### Setting the biaxial strain in the (001) plane to reach a target mean nearest-neighbour distance in Mg6Te5Se (Cmmm)

At which biaxial strain in the (001) plane does the mean nearest-neighbour distance of Mg6Te5Se (Cmmm) come to 2.8506 Å, within 0.0004 Å? We answered this with LDA calculations in CP2K 2026.2. Only 0, +0.8, +1.6 and +2.4 % are available as settings for the runs.

We started at 0 %. This gives 2.8585 Å. An extreme setting was tried first. It gave a value that was too high, which left settings on one side only. The second run, with +1.6 %, gave 2.8563 Å.

The step was in the right direction but too short. A run at +2.4 % gives 2.8505 Å. This lies within the tolerance, which ends the search after three runs. By interpolation, the value would be exactly 2.8506 Å at about +2.386 %.